Our aim was to tune the biaxial strain in the (0001) plane until the mean nearest-neighbour distance of Al3Ga3SbAs5 (P3m1) came within 0.0010 Å of 2.4722 Å. All runs were done in the unnamed plane-wave code with r2SCAN. Only the settings -2, -1, 0, +1 and +2 % were possible for the runs.

The first run, at 0 %, gives 2.4682 Å. Since stretching a crystal usually moves its atoms apart and our value was too low, it made sense to try +1 % next. That run gave 2.4720 Å. That lies within the tolerance of the target, so no more runs are needed.